This search determines the strain along [100] under uniaxial stress that brings the density of TaMo3Se2S6 (Imm2) to 6.27 g/cm³, within 0.01 g/cm³. Calculations use PBE+D3(BJ) and are performed in the unnamed code. Runs are available only at the following settings: -2, -1, 0, +1 and +2 %.

The initial calculation at 0 % yields 6.23 g/cm³.

The current result is too low. It is known that stretching a crystal usually lowers its density. Accordingly, -1 % is chosen next. Result: 6.27 g/cm³.

This meets the target within the tolerance, which concludes the search.